The search covers 14 crystals that contain vanadium and stops at one whose mean nearest-neighbour distance is 2.762 Å, within 0.040 Å. Calculations use LDA in SIESTA, one candidate per run. The table below gives the known mean atomic mass for every candidate.

```
candidate            mean atomic mass (u)
TiVAs (P4/nmm)                         58
VMnBi2Br2 (Pm)                        114
VMn (CsCl type)                        53
TiVN2 (P-3m1)                          32
TaVO4 (Cmmm)                           49
TaVH2S6 (R3)                           43
HfVCN (R3m)                            64
V2O5 (I4/mmm)                          26
VN (rock salt)                         32
VS2 (CdI2 type)                        38
VPdPt (Pmmm)                          117
ScHfV2Al4Sb4 (C222)                    77
V2ZnO6 (C2/m)                          29
VPBr (P-6m2)                           54
```

The choice of candidate follows a trend from earlier results for crystals that contain vanadium: where the mean atomic mass is higher, the mean nearest-neighbour distance is mostly larger as well.

The first run, for VMn, yields a mean nearest-neighbour distance of 2.439 Å.

Too low. The next candidate, ScHfV2Al4Sb4, has a higher mean atomic mass of 77 u and gives 2.738 Å.

That is within the tolerance, which ends the search with this crystal.